For CdCl2 (P-4m2) I look for the share of Cl replaced by Br that brings the lattice parameter c to 5.4337 Å within 0.0300 Å. The runs are SevenNet-l3i5+D3(BJ) calculations done in SevenNet 0.13.0. Only the settings 0, 25, 50, 75 and 100 % are open to calculation.

Beginning with 50 %, I get 5.5036 Å. That is too high, and one run does not show which way to go, so I make a second run at 100 %. It gives 5.7956 Å. Since the last step led away from the target, the next run is at 25 %, on the other side. It gives 5.4203 Å. With this value inside the tolerance, the search is complete after three runs.

I list all runs described above in the order in which I made them.

<table>
<tr><th>share replaced (%)</th><th>c (Å)</th></tr>
<tr><td>50</td><td>5.5036</td></tr>
<tr><td>100</td><td>5.7956</td></tr>
<tr><td>25</td><td>5.4203</td></tr>
</table>